The target is an effective electron mass of 0.28 mₑ, within 0.01 mₑ. There are 12 crystals of space group P4/mmm to choose from. Candidates are calculated one by one, using PBEsol in GPAW 26.7.0. Earlier calculations give the band gap of each candidate. The table lists them.

```
candidate   band gap (eV)
NaInICl               0.8
SrSi2PbO6             1.7
SrCaHf2O6             3.6
HfGeSO2               0.5
Rb2SnPbF6             1.9
HfSn2Pb3O9            2.0
YAlN2                 0.5
Sr2CaTi3O9            1.9
BaCaTi2O6             1.8
CsKF2                 5.0
CsNaICl               3.4
Cs2SrSnCl6            1.4
```

Earlier results cover crystals of space group P4/mmm. In them, the effective electron mass is mostly larger where the band gap is larger. This helps decide which candidate to try. First comes YAlN2. Its result is 0.10 mₑ. The value is too low. The next crystal, HfSn2Pb3O9, has a larger band gap: 2.0 eV. It gives 0.34 mₑ. A linear estimate points to a band gap of roughly 1.6 eV. Of the remaining crystals, SrSi2PbO6 is closest, with 1.7 eV. The calculation gives 0.31 mₑ. Draw a straight line through the last two results. It reaches the target near a band gap of 1.4 eV. The closest remaining candidate is Cs2SrSnCl6, with 1.4 eV. Its result is 0.26 mₑ. The search ends here without a match. The results so far and the guiding rule place the wanted band gap between 1.4 eV and 1.7 eV. No untried candidate falls in that range. The closest result came from Cs2SrSnCl6, with 0.26 mₑ.